The question is which of 9 crystals of three elements has a minimum optical phonon frequency of 85.6 cm⁻¹, within 5.0 cm⁻¹. The minimum optical phonon frequency was calculated for one candidate at a time, with PBE in VASP 6.6.1. Listed here is the bulk modulus of each candidate, as obtained in earlier calculations.

| candidate | structure | bulk modulus (GPa) |
|---|---|---|
| Al4SbAs3 | Pmm2 | 61.8 |
| Nb3CN2 | P-6m2 | 296.6 |
| Li2LaAl | Heusler | 40.5 |
| MnPtSb | half-Heusler | 110.4 |
| Tl3I2Br | P-6m2 | 14.3 |
| Li4BrCl3 | Cmmm | 30.2 |
| MgZn4Te5 | R3m | 40.9 |
| Mg4ZnO5 | Immm | 154.8 |
| Rb3PtO2 | P4_2/mnm | 27.1 |

As a guide, earlier results for crystals of three elements suggest that a higher bulk modulus usually goes with a higher minimum optical phonon frequency, and candidates are chosen on that basis.

The calculation for Li2LaAl, the first candidate, gives 155.0 cm⁻¹. That is too high, so the next candidate should have a lower bulk modulus: Tl3I2Br, at 14.3 GPa. It gave 19.6 cm⁻¹. A linear estimate from the last two points places the target near a bulk modulus of 27.1 GPa. The closest remaining candidate is Rb3PtO2, at 27.1 GPa, which yielded 13.0 cm⁻¹. This result for Rb3PtO2 runs against the expected trend, so the bulk modulus cannot be relied on entirely. Since the result is below the target, I chose a crystal with a higher bulk modulus, namely Li4BrCl3 (30.2 GPa), which gave 83.9 cm⁻¹. The result agrees with 85.6 cm⁻¹, which identifies this crystal as the one sought.